The question addressed here is which of 12 crystals of space group Pmm2 reaches an effective electron mass of 0.195 mₑ, with a tolerance of 0.030 mₑ. It is answered by calculating the effective electron mass with r2SCAN in VASP, candidate by candidate. The structural parameters on which these values rest were obtained in an earlier relaxation with PBEsol.

Previous calculations give the following values of the band gap for the candidates.

\begin{tabular}{lr}
\hline
candidate & band gap (eV) \\
\hline
BaZr2SnO6 & 3.2 \\
Pb4TeSe2S & 0.4 \\
YAl2InN4 & 1.8 \\
ScAl2InSb4 & 1.0 \\
KLaZr2O6 & 3.8 \\
Mg2ZnCdO4 & 1.9 \\
YAl2GaN4 & 0.7 \\
KLaHf2O6 & 4.1 \\
KLaTi2O6 & 2.3 \\
Ba2LaNbO6 & 2.9 \\
ZnCdSn2O4 & 1.4 \\
ZnCdSeS & 1.5 \\
\hline
\end{tabular}

For crystals of space group Pmm2, previous results show a tendency for the effective electron mass to be larger where the band gap is larger. This is used to guide the search.

The search begins with Mg2ZnCdO4, for which the calculated effective electron mass is 0.274 mₑ. That is too high, so the next candidate has a smaller band gap: YAl2InN4, at 1.8 eV. It gives 0.203 mₑ. This crystal therefore meets the target of 0.195 mₑ within the tolerance and is the one sought.